Goal: find which of 12 crystals of space group Pm-3m has a mean nearest-neighbour distance of 2.81 Å, within 0.03 Å. We calculate the mean nearest-neighbour distance one candidate at a time with PBE in Quantum ESPRESSO. The table below gives the mean atomic mass, known in advance, for each candidate.

```
candidate  mean atomic mass (u)
Ca3PbF8                    40.0
TiNb3N4                    47.8
Ca3CO                      29.6
LaGa6                      79.6
PdCu3N                     62.2
La3YN4                     70.2
Cr3CuN                     46.7
Sr3SbN                     79.7
CaMg3O4                    22.1
Bi                        209.0
La3YN                     103.9
Mg4Se3S                    45.8
```

For crystals of space group Pm-3m, earlier results link a higher mean atomic mass to a larger mean nearest-neighbour distance in most cases. That guides which candidate comes next. We begin the search at LaGa6, which yields 2.59 Å. Too low. We pick La3YN with a higher mean atomic mass of 103.9 u and obtain 2.83 Å. This crystal fits 2.81 Å, so the search closes after two runs.